## The maximum zone-centre phonon frequency without LO shift of crystals of space group I4mm: locating a target value

Calculations with PET-OMat-S in UPET 0.3.1 are used to search 10 crystals of space group I4mm for one with a maximum zone-centre phonon frequency without LO shift of 228.9 cm⁻¹, within 5.0 cm⁻¹. Only one candidate is calculated at a time. Below, each candidate is listed together with its known mean atomic mass.

| candidate | mean atomic mass (u) |
|---|---|
| SnPb4Se2S3 | 120 |
| Y2Sc2AlN5 | 36 |
| Mn2Fe2Co | 56 |
| CdRhGe3 | 87 |
| Fe2Co2Pt3 | 116 |
| ZrHfGa6 | 86 |
| Fe2Co2Ni3 | 58 |
| LuCo2GeSn | 97 |
| Fe2Co2Pd3 | 78 |
| Al6CuRuMo | 47 |

The selection is guided by earlier results for crystals of space group I4mm, in which a higher mean atomic mass mostly accompanies a lower maximum zone-centre phonon frequency without LO shift.

The first candidate chosen is CdRhGe3. Its maximum zone-centre phonon frequency without LO shift is calculated as 220.4 cm⁻¹. As the result is too low, ZrHfGa6 is taken next, its mean atomic mass of 86 u being lower. The calculation gives 229.2 cm⁻¹. This result is within the tolerance of the target, so the search among the crystals is complete.